We searched for the biaxial strain in the (100) plane that brought the volume per atom of ZrTiPb2O6 (Pmm2) to 13.71 Å³, to within 0.02 Å³, using PBE calculations in VASP. Only a fixed set of settings was available for the simulations: -2.25, -1.5, -0.75 and 0 %.

The initial run was made at 0 % and gave 13.96 Å³. The value so far was too high. Since stretching a crystal usually gives it more volume, the next run used −0.75 %, which gave 13.83 Å³. The last two runs, joined by a straight line, pointed to roughly −1.44 %. At −1.5 %, the closest setting on offer, the result was 13.70 Å³. That settled it. The result lay within the tolerance, and three runs had been enough.